Tuning the distance to the site's neighbours of Ti2Al3Cu (Cm) by share of Al replaced by Zn

We run the chgnet package with CHGNet 0.3.0 at several values of the share of Al replaced by Zn until the distance to the site's neighbours of Ti2Al3Cu (Cm) lies within 0.0004 Å of 2.7882 Å. We restrict the calculations to the settings 0, 5.56, 8.33 and 16.67 %, since the setup admits no others.

We start at 16.67 % and obtain 2.7847 Å. The value from the first run is too low. That run used an extreme setting, so the search moves to the one side left open and tries 5.56 %. The result is 2.7889 Å. A linear estimate from the last two runs places the target near 7.4 %. We run at 8.33 %, the closest setting available, and obtain 2.7879 Å. With this result inside the tolerance around the target of 2.7882 Å, the search concludes after three runs.